We searched 15 crystals of three elements for an effective hole mass of 0.506 mₑ within 0.040 mₑ, running PBE in SIESTA on one candidate at a time. From earlier calculations, the candidates had the following values of band gap:

| candidate | structure | band gap (eV) |
|---|---|---|
| TaCu3Te4 | P-43m | 1.12 |
| Si4GeC5 | Cm | 1.41 |
| MnCdS2 | R-3m | 0.38 |
| MgSiP2 | Pna2_1 | 1.86 |
| VAg3O4 | C2/c | 0.86 |
| Ba4SeS3 | Pm-3m | 2.37 |
| MgCd2Se3 | P3m1 | 1.09 |
| SrZn3O4 | R-3m | 1.48 |
| CsMgF3 | cubic perovskite | 6.58 |
| KNa3I4 | Pm-3m | 3.63 |
| MgAl2S4 | spinel | 2.53 |
| GaBP2 | P-4m2 | 0.36 |
| MnCd4Te5 | Imm2 | 0.59 |
| Al4SbAs3 | R3m | 0.72 |
| Sc3In2N5 | R-3m | 1.20 |

Among crystals of three elements, earlier results had shown that the effective hole mass was mostly larger where the band gap was larger. We used this to pick candidates.

1. The effective hole mass of Al4SbAs3, the first candidate, was 0.250 mₑ.
2. Too low: the next choice was MgSiP2, whose band gap was larger at 1.86 eV. The result was 0.453 mₑ.
3. A linear estimate from the last two results gave a band gap of about 2.16 eV. The closest remaining candidate was Ba4SeS3 (2.37 eV), which gave 0.529 mₑ.

It met the target of 0.506 mₑ, so no further crystals were examined.